We want to find the strain along [0001] under uniaxial stress at which AlGaBi2 (P3m1) has a mean nearest-neighbour distance of 2.746 Å, give or take 0.004 Å. To get there, we run PBE in GPAW. We can only run it at -4.5, -3, -1.5 and 0 %, so those are the settings to pick from.

We start at 0 % and get 2.782 Å. The value so far is too high, and we know that stretching a crystal usually moves its atoms apart. That points us to -3 %, which gives 2.756 Å.

If you draw a straight line through the last two points, it reaches the target near -4.2 %. So we go to -4.5 %, the closest available, and get 2.738 Å. The target of 2.746 Å lies between the results for -4.5 % and -3 %, which are neighbouring settings, but neither one is within the tolerance. The closer of the two is -4.5 %, at 2.738 Å. A straight line between the two results would hit the target at about -3.8 %.